Question: which of 12 crystals of space group R-3m reaches a Fermi velocity of 5.01 ×10⁵ m/s, to within 0.30 ×10⁵ m/s? Candidates are run one after another with revTPSS in VASP 6.6.1. The mean nearest-neighbour distance of every candidate is already known from earlier calculations:

```
candidate	mean nearest-neighbour distance (Å)
Si3C	2.08
NaTiS2	2.56
Fe2PBr	2.33
CdSnAs2	2.82
NiCu	2.47
CdGeN2	1.88
TlBi	3.46
AgSn	2.93
ZrTaC2	2.26
PtIr	2.73
Si3Ge	2.47
CdSiN2	1.80
```

Among crystals of space group R-3m, a larger mean nearest-neighbour distance has mostly gone with a higher Fermi velocity in earlier results, and the search uses that as a guide.

We start with NiCu, which gives 3.54 ×10⁵ m/s. Too low. We move to a larger mean nearest-neighbour distance and try NaTiS2 (2.56 Å), which gives 3.13 ×10⁵ m/s. The rule of thumb fails for NaTiS2, whose result is further from the target. So the mean nearest-neighbour distance alone isn't enough, and the search continues. Since that is too low, we pick CdSnAs2, whose mean nearest-neighbour distance is larger at 2.82 Å. Its result is 7.54 ×10⁵ m/s. A linear estimate from the last two results points to a mean nearest-neighbour distance of about 2.67 Å. The closest remaining candidate is PtIr, at 2.73 Å, and it gives 4.96 ×10⁵ m/s. This crystal is the one we were after, and the search ends.